Setting the density of states near the Fermi level of NbSeS (R3m) through control of biaxial strain in the (0001) plane

The aim is to find the biaxial strain in the (0001) plane that brings the density of states near the Fermi level of NbSeS (R3m) to 0.853 states/eV per atom within 0.004 states/eV per atom, using LDA calculations performed in Quantum ESPRESSO 7.5. The calculations used structures previously relaxed with PBE+D3(BJ). The available runs are restricted to the settings -1.6, -0.8, 0, +0.8 and +1.6 %.

The initial run is made at 0 % and gives 0.891 states/eV per atom. The result lies above the target. To establish the direction, a second calculation is carried out at −0.8 %, which yields 0.870 states/eV per atom. Drawing a straight line through the two most recent results gives about −1.45 % for the target. The run at −1.6 %, the nearest available setting, gives 0.855 states/eV per atom. The target of 0.853 states/eV per atom is reached at −1.6 %, where the result is 0.855 states/eV per atom, after three runs.